## Selecting a crystal by band gap from a set of crystals of four elements

Using HSE06 calculations in VASP, one crystal at a time, we look among 11 crystals of four elements for a band gap of 0.948 eV, within 0.100 eV. Before these calculations, the structures were relaxed with r2SCAN, a different method. Each candidate is listed below together with its mean atomic mass, which is known beforehand.

| candidate | structure | mean atomic mass (u) |
|---|---|---|
| Cu2HgGeTe4 | I-4 | 114 |
| YScAl2O6 | P-3m1 | 28 |
| KLaSn2O6 | I-42m | 51 |
| Si2Ge4SnPb | I-4 | 84 |
| BeAl2SiAs4 | I-42m | 49 |
| CdHg3SeS3 | Amm2 | 111 |
| Al3GaSbAs3 | Amm2 | 62 |
| Ca6Si2SO | C2/m | 34 |
| Ca8BiAs3O2 | Amm2 | 56 |
| ZnInNO | Pmc2_1 | 53 |
| HfMoAs2O2 | C2/m | 76 |

Earlier results for crystals of four elements show that mean atomic mass and band gap mostly move in opposite directions, so that a higher mean atomic mass tends to go with a smaller value of band gap. We use this to guide the choice among the candidates.

The search opens with Si2Ge4SnPb, whose band gap is 0.483 eV. We are below the target and therefore move to a lower mean atomic mass. For HfMoAs2O2, at 76 u, we find 0.000 eV. The result for HfMoAs2O2 moved away from the target, against the rule of thumb, so the mean atomic mass is not all that counts. We continue the search. Since the result is too low, we choose Al3GaSbAs3, whose mean atomic mass of 62 u is lower. The calculation gives 0.927 eV. With this result the search ends, since the crystal matches the target of 0.948 eV.